Goal: a density of 8.682 g/cm³ for MoB (Cmcm), within 0.006 g/cm³, set by strain along [010] under uniaxial stress. All runs are PBEsol calculations in GPAW 26.7.0. The answer must come from runs at -1.6, -0.8, 0, +0.8 and +1.6 %, since these are the only settings that can be computed.

The first run, at 0 %, gives 8.726 g/cm³.
The value is too high. Since stretching a crystal usually lowers its density, the next run uses +0.8 %, which gives 8.696 g/cm³.
Right direction, too short a step. At +1.6 % the result is 8.667 g/cm³.
Look at +0.8 % and +1.6 %. No other setting lies between them. The target of 8.682 g/cm³ falls between their results. But both results miss the tolerance. So the search ends with +0.8 % as the closest, at 8.696 g/cm³. Drawing a straight line between the two results gives about +1.19 %.

Below, the runs appear in the order in which they were made, with their results.

| strain (%) | density (g/cm³) |
|---|---|
| 0 | 8.726 |
| 0.8 | 8.696 |
| 1.6 | 8.667 |